Tuning the volume per atom of Pd2SiGe (Pmn2_1) by biaxial strain in the (001) plane

Using LDA in VASP, we looked for the biaxial strain in the (001) plane at which the volume per atom of Pd2SiGe (Pmn2_1) comes to 14.946 Å³, allowing a deviation of 0.020 Å³. Calculations are available only at -0.75, 0, +0.75 and +1.5 %, so the answer is limited to these settings.

A first calculation at +1.5 % yields 15.161 Å³. So far the result is too high. Because stretching a crystal usually gives it more volume, the search continued with +0.75 % and obtained 15.055 Å³. The last two runs, joined by a straight line, suggest roughly -0.02 %, and the nearest setting we could use, 0 %, yields 14.949 Å³. With this the target of 14.946 Å³ is met within the tolerance, and the search is complete.

A complete list of these runs, in the order in which they were made, is given in the table that follows.

| strain (%) | volume per atom (Å³) |
|---|---|
| 1.5 | 15.161 |
| 0.75 | 15.055 |
| 0 | 14.949 |